## Matching a wanted transverse strain in Fe3CoB4 (Pm) by changing the strain along [001] under uniaxial stress

You want to know what strain along [001] under uniaxial stress brings the transverse strain of Fe3CoB4 (Pm) to −0.3 %, give or take 0.1 %. I find out with r2SCAN in VASP. Keep in mind that the setup allows -2, -1, +1 and +2 % and nothing else.

Starting at −2 %, I get a value of 0.6 %. The value so far is too high. Since a crystal that is stretched in one direction usually shrinks across it, I move to −1 %, which gives 0.3 %. Drawing a straight line through the last two results, I expect the target near +1.0 %. I run the nearest available setting, +1 %, and get −0.3 %. That is within the tolerance, and the search stops here.